A crystal with a minimum optical phonon frequency of 102.88 cm⁻¹, to within 3.00 cm⁻¹, is to be found among 10 crystals of space group Pmn2_1. Each candidate is calculated in turn with MACE-MPA-0 in MACE 0.3.16. For each candidate, the bulk modulus had already been calculated. These values are collected in the table below.

```
candidate  bulk modulus (GPa)
CoIrSiGe                  173
TiNbO4                    195
VCo2NiSi2                 195
CoAuGe2                    96
FeTeSe                     80
FeCoB2                    261
Ni2SiAs                   150
MgCuO2                    120
ZrHfCN                    252
Pd2SiGe                   124
```

The choice was guided by earlier results for crystals of space group Pmn2_1, in which the minimum optical phonon frequency is mostly higher where the bulk modulus is higher. The search begins with MgCuO2, which gives 79.31 cm⁻¹. A crystal with a higher bulk modulus is required, as the last value is too low. Ni2SiAs, whose bulk modulus is 150 GPa, yields 103.21 cm⁻¹. The target of 102.88 cm⁻¹ is matched within the tolerance by this crystal, and the search was closed after two runs.